Determination of the biaxial strain in the (11-20) plane at which NbCrAlC (P-6m2) attains a specified density

Calculations with PBEsol, carried out in Quantum ESPRESSO, were used to determine the biaxial strain in the (11-20) plane at which the density of NbCrAlC (P-6m2) equals 5.91 g/cm³ within 0.01 g/cm³. Calculations are available only at the following settings: 0, +0.8, +1.6 and +2.4 %.

Starting at 0 %, the value obtained is 6.05 g/cm³.

As stretching a crystal usually lowers its density, and the value obtained so far was too high, the search continued with +0.8 %. The result was 5.98 g/cm³.

On a straight line through the last two results, the target lies at approximately +1.60 %. At +1.6 %, the closest available setting, the value is 5.91 g/cm³.

As the result falls within the tolerance, the search is complete.